Matching a target volume per atom within crystals that contain gallium

Among 9 crystals that contain gallium, the aim is to find one whose volume per atom is 11.4 Å³, within 0.5 Å³. Each candidate is calculated in turn with PBE using SIESTA. Already available for all candidates is the mean atomic mass, listed here:

```
candidate	mean atomic mass (u)
GaCuO2 (P6_3/mmc)	41.3
Ga2B3SbN6 (P3m1)	31.5
GaInCd4O6 (P2/m)	60.8
Ga6BSb7 (R3m)	91.5
TiGaAgRu (I-4m2)	81.6
Ga4Ge3 (C2/m)	71.0
Al2Ga2As3P (R3m)	56.1
Sc2GaPt8Sb (R3m)	153.5
AlGa3As2N2 (Cm)	51.8
```

Among crystals that contain gallium, a higher mean atomic mass has mostly gone with a larger volume per atom in earlier results, and the search uses this as a guide.

First, AlGa3As2N2 is calculated. Its volume per atom is 17.5 Å³. Too high, so Ga2B3SbN6 is tried next, with a lower mean atomic mass of 31.5 u. Its result is 9.7 Å³. By a linear estimate from the last two results, the target lies near a mean atomic mass of 35.9 u. The closest remaining candidate is GaCuO2 (41.3 u), which gives 11.4 Å³. This crystal is the one that was looked for, so the search ends after three runs.